This brief looks among 17 crystals that contain silicon for one with a minimum direct gap of 2.69 eV, with a tolerance of 0.09 eV. Runs use optB86b-vdW in VASP, one candidate at a time. For each candidate, the formation energy is already known from earlier calculations:

| candidate | structure | formation energy (eV/atom) |
|---|---|---|
| ZnSiAsP | I2_12_12_1 | -0.2292 |
| Si5Sn3 | Pm | 0.1204 |
| HfSiC2 | P3m1 | -0.1352 |
| SiGe | Imm2 | 0.0246 |
| SiC | Cm | -0.0080 |
| SiSn3C4 | P-43m | 0.5343 |
| ZrSiO4 | R-3m | -2.6504 |
| TiSiC2 | P3m1 | -0.1803 |
| Be2SiSnP4 | I-4 | -0.3222 |
| HfSiC2 | P6_3mc | -0.0704 |
| Hf2SiGeO8 | Cmm2 | -2.9474 |
| ZrSiC2 | P6_3mc | -0.0199 |
| Zr2SiGeO8 | Cmm2 | -2.8726 |
| CdSiAsP | I2_12_12_1 | -0.1290 |
| SiGe | wurtzite | 0.0520 |
| Si5Ge3 | Pm | 0.0144 |
| SiC | wurtzite | -0.2824 |

Among crystals that contain silicon, a higher formation energy has mostly gone with a smaller minimum direct gap in earlier results. This guides which candidate I try next.

I start with HfSiC2 (P3m1), which gives 0.92 eV. Too low. I pick ZrSiO4, with a lower formation energy of -2.6504 eV/atom, and get 1.54 eV. Below the target, so the next candidate should have a lower formation energy. Hf2SiGeO8, at -2.9474 eV/atom, gives 2.63 eV. The result is close enough to 2.69 eV. I take this crystal as the answer.